At what strain along [001] under uniaxial stress does the Fermi velocity of YC2 (I4/mmm) come to 9.481 ×10⁵ m/s, within 0.030 ×10⁵ m/s? To answer this, we carried out PW91 calculations with VASP. Runs could be performed only at -3, -2, -1 and 0 %.

Starting at -1 %, we obtain 9.308 ×10⁵ m/s. This falls short of the target. A second run, at -2 %, is needed to see which way the value moves, and it gives 9.495 ×10⁵ m/s. This is within the tolerance, so the search is complete.